Screening crystals that contain chlorine by transverse speed of sound

PET-MAD-S 1.6 calculations in UPET are run on 16 crystals that contain chlorine, one at a time, until one shows a transverse speed of sound of 1.422 km/s within 0.070 km/s. Known values of mean atomic mass for all candidates:

| candidate | mean atomic mass (u) |
|---|---|
| CsSrCl3 (Cmcm) | 65.38 |
| KSr2AsCl2 (P-6m2) | 60.03 |
| K4PCl (P-6m2) | 37.14 |
| Li4BrCl3 (Pm-3m) | 26.75 |
| CaClF (P4/nmm) | 31.51 |
| KHCl2 (I4/mcm) | 27.75 |
| CsRbGe2Cl6 (Pm) | 57.63 |
| NaLiCl2 (P4/mmm) | 25.21 |
| Ca3AsCl3 (Pm-3m) | 43.07 |
| Co2NCl (P-4m2) | 41.83 |
| Na3Li3Br2Cl4 (C2/m) | 32.62 |
| Cs2AgAsCl6 (P4/mmm) | 66.13 |
| Cs2PtClF5 (I4mm) | 65.70 |
| TlHgCl3 (cubic perovskite) | 102.26 |
| Na2Zr3Cl8 (R3m) | 46.40 |
| CsNaGeCl6 (F-43m) | 49.03 |

The choice follows a trend from earlier results for crystals that contain chlorine: where the mean atomic mass is higher, the transverse speed of sound is mostly lower. The first candidate is Na3Li3Br2Cl4, with a transverse speed of sound of 2.472 km/s. Since the value exceeds the target, we pick Cs2AgAsCl6, with a higher mean atomic mass of 66.13 u. Its result is 1.896 km/s. The last two results, joined by a straight line, point to a mean atomic mass of roughly 93.71 u. Among those left, TlHgCl3 is closest at 102.26 u, and its result is 1.428 km/s. The result meets the target, so this crystal ends the search.